To locate the biaxial strain in the (001) plane at which NbCoSn (half-Heusler) attains a volume per atom of 17.21 Å³ within 0.04 Å³, we performed r2SCAN calculations in GPAW at several settings. Within the present set of calculations, the setting can take only the values -1.5, -0.75, 0, +0.75 and +1.5 %, and values in between are not accessible.

At 0 %, the starting point of the search, the result is 17.38 Å³. As the current result is too high and stretching a crystal usually gives it more volume, the search continues on the side this indicates, with −0.75 %. That run gives 17.20 Å³. That is close enough to the target, so the search stops at this point, having taken two runs.